# Target lattice parameter a of MgNi3C (Pm-3m) via control of pressure

This search determines the pressure that brings the lattice parameter a of MgNi3C (Pm-3m) to 3.7485 Å, within 0.0040 Å. Calculations use r2SCAN and are performed in VASP. Runs are available only at the following settings: 0, 3, 6, 9 and 12 GPa.

Run 1, at 0 GPa: 3.7845 Å.

Because pressure usually shortens the lattice parameters, and the value obtained so far is too high, the search moves to 6 GPa. This run gives 3.7472 Å. This meets the target within the tolerance, which concludes the search.